Matching a target minimum direct gap within a set of crystals of four elements

Among 15 crystals of four elements, one with a minimum direct gap of 0.74 eV, within 0.09 eV, was searched for by calculating candidates one by one with PBEsol in Quantum ESPRESSO.

Values of the formation energy from earlier calculations are available for all candidates and are collected in the table below.

\begin{tabular}{lrr}
\hline
candidate & structure & formation energy (eV/atom) \\
\hline
Al3InAs2P2 & P3m1 & -0.395 \\
Ga3In2As3P2 & Cm & -0.272 \\
Al3GaAs2P2 & P3m1 & -0.459 \\
YSc3InN5 & R3m & -1.570 \\
LiLaTi2O6 & I-42m & -3.121 \\
AlGaIn3P5 & R3m & -0.294 \\
Cs2GePbO4 & C2 & -1.532 \\
TaNbIn2O8 & P2 & -2.387 \\
ZrTiSn2O6 & Fm-3m & -2.351 \\
AlCuW2O8 & C2/c & -2.134 \\
Al2In2AsP3 & P3m1 & -0.337 \\
YAlInN3 & C2/m & -0.834 \\
MgGe2SnN4 & Cm & -0.196 \\
Cd2SnPb2Se5 & R3m & -0.486 \\
Ca2NbAlO6 & P4/mmm & -3.022 \\
\hline
\end{tabular}

For crystals of four elements, earlier results indicate that the minimum direct gap is mostly smaller where the formation energy is higher. This served as a guide in the search. We began with Al3InAs2P2, whose minimum direct gap comes out as 0.93 eV. Next, Ga3In2As3P2 was chosen for its higher formation energy of -0.272 eV/atom, since the previous value was too high. It yields 0.38 eV. The result falls short of the target. Moving to a lower formation energy, we calculated Al2In2AsP3 (-0.337 eV/atom) and obtained 1.30 eV. Being too high, the value calls for a higher formation energy. For AlGaIn3P5, with -0.294 eV/atom, the result is 0.77 eV. The search among crystals stopped here, with the sought crystal identified after four runs.